One by one, 9 films with (11-20) faces are calculated with PBE0@PBE in GPAW, with the goal of finding an electron affinity of 2.417 eV within 0.060 eV. All calculations start from crystal structures that were first relaxed with PBE.

Earlier calculations give the band gap of each candidate, as listed in the following table.

| candidate | crystal structure | film | band gap (eV) |
|---|---|---|---|
| YAl2InN4(11-20) | P3m1 | 8.5 Å | 3.042 |
| ZnSiN2(11-20) | R3m | 4.6 Å | 3.020 |
| MgSiN2(11-20) | P3m1 | 6.2 Å | 3.859 |
| InAlN2(11-20) | P3m1 | 10.0 Å | 2.625 |
| Ga3AlAs4(11-20) | P3m1 | 8.1 Å | 2.680 |
| LiTaO3(11-20) | R3c | 5.2 Å | 6.310 |
| Tl3ICl2(11-20) | P-6m2 | 6.9 Å | 3.955 |
| AlAs(11-20) | wurtzite | 16.2 Å | 2.841 |
| ZnCd3Te2Se2(11-20) | P3m1 | 11.1 Å | 2.584 |

For films with (11-20) faces, earlier results indicate that the electron affinity is mostly smaller where the band gap is larger. This relation helps in choosing which candidate to try.

We begin with LiTaO3(11-20), for which the calculation gives 1.589 eV. As the value is too low, the next candidate should have a smaller band gap. For Tl3ICl2(11-20), with 3.955 eV, the calculation gives 2.412 eV. That crystal meets the target within the tolerance, so the search concludes here, having taken two runs.